This search seeks the biaxial strain in its plane for which ZrHfS4 (single layer) has an electron affinity of 5.16 eV, with a tolerance of 0.01 eV. Each run is a PBE calculation performed in GPAW. Within this study, a crystal can be evaluated at -3, -1.5, 0, +1.5 and +3 % only.

A first calculation is made at 0 % and returns 5.23 eV. This is above the target, and a single run does not show in which direction to move. A second run is therefore made at +3 %, giving 5.10 eV. A linear estimate from the two latest runs gives approximately +1.6 %. The nearest available setting is +1.5 %, where the result is 5.16 eV. With this result inside the tolerance, the search is complete after three runs.